## Volume per atom of RuSi (CsCl type) as a function of biaxial strain in the (110) plane

For RuSi (CsCl type), which biaxial strain in the (110) plane gives a volume per atom of 13.158 Å³? Within 0.030 Å³ is close enough. Calculations with PW91 in GPAW will tell. The available settings are -1.5, 0, +1.5 and +3 %. No others can be run.

The first run is at 0 %. It gives 12.745 Å³. The result so far is too low. Physics gives a guide here: stretching a crystal usually gives it more volume. Following it, we choose +1.5 % and obtain 12.945 Å³. A straight line through the last two runs reaches the target at about +3.1 %. The nearest setting available is +3 %. It gives 13.152 Å³. At +3 % the result, 13.152 Å³, is on target. We stop here, after three runs.